Which of 12 films with (10-10) faces has a maximum atomic spin moment of 3.482 μB (tolerance 0.100 μB)? Candidates are evaluated sequentially with PBE in VASP 6.6.1. For each candidate, the mean nearest-neighbour distance is available from earlier calculations and is given in the table below.

| candidate | crystal structure | film | mean nearest-neighbour distance (Å) |
|---|---|---|---|
| Al2Co(10-10) | P-3m1 | 9.5 Å | 2.525 |
| MnSb(10-10) | NiAs type | 10.6 Å | 2.718 |
| NiPt(10-10) | R-3m | 3.9 Å | 2.504 |
| CoPd(10-10) | R-3m | 6.2 Å | 2.486 |
| CoAg(10-10) | R-3m | 5.5 Å | 2.491 |
| CrTe(10-10) | NiAs type | 7.1 Å | 2.823 |
| CoRu(10-10) | P-3m1 | 6.9 Å | 2.481 |
| CrGeTe2(10-10) | P-3m1 | 14.4 Å | 2.830 |
| Ti2Nb4C3(10-10) | – | 8 Å, Ti at the surface | 2.134 |
| FeGe(10-10) | P6/mmm | 14.3 Å | 2.442 |
| Ni(10-10) | hcp | 4.3 Å | 2.422 |
| Co(10-10) | P6_3/mmc | 6.5 Å | 2.440 |

For films with (10-10) faces, a larger maximum atomic spin moment is mostly found together with a larger mean nearest-neighbour distance, according to earlier results. Candidates are chosen accordingly. Initial candidate: CrGeTe2(10-10), with 3.613 μB. The next candidate, MnSb(10-10), has a smaller mean nearest-neighbour distance of 2.718 Å, chosen because the last result was too high. Its result is 3.424 μB. This crystal meets the criterion. The search ends after two runs.